**The maximum zone-centre phonon frequency without LO shift across crystals that contain indium and how to hit a target**

To find which of 9 crystals that contain indium has a maximum zone-centre phonon frequency without LO shift of 617.0 cm⁻¹ within 20.0 cm⁻¹, we run SevenNet-l3i5 calculations in SevenNet, one candidate at a time. The bulk modulus of every candidate is already known from earlier calculations. The table below collects these values.

| candidate | bulk modulus (GPa) |
|---|---|
| In2SbAs (P-4m2) | 41.30 |
| AlInO3 (C2/m) | 139.00 |
| Al3GaIn2As3N3 (Cm) | 81.81 |
| InAgO (P4/mmm) | 48.94 |
| La2In8Co (P4/mmm) | 56.39 |
| TaNb3In2Ge4Sb2 (I4mm) | 124.68 |
| Ca2In2O5 (Pmm2) | 83.97 |
| AlGa4InP6 (P3m1) | 68.74 |
| AlIn3Bi2P2 (R3m) | 40.41 |

Earlier results for crystals that contain indium show that those with a higher bulk modulus mostly have a higher maximum zone-centre phonon frequency without LO shift, which helps guide the choice here. First up is AlIn3Bi2P2, which gives 311.2 cm⁻¹. That is too low, so we turn to a crystal with a higher bulk modulus: Ca2In2O5, whose bulk modulus is 83.97 GPa. It gives 676.4 cm⁻¹. A linear estimate through the two most recent results gives a bulk modulus of about 76.88 GPa. Of the candidates still available, Al3GaIn2As3N3 lies nearest at 81.81 GPa, and its result is 562.3 cm⁻¹. Taken together, the results and the rule behind the search suggest that the wanted crystal has a bulk modulus somewhere between 81.81 GPa and 83.97 GPa. Among the candidates not yet tried, there is none in that range, and so the search closes without a match. Of everything computed, Al3GaIn2As3N3's 562.3 cm⁻¹ came nearest.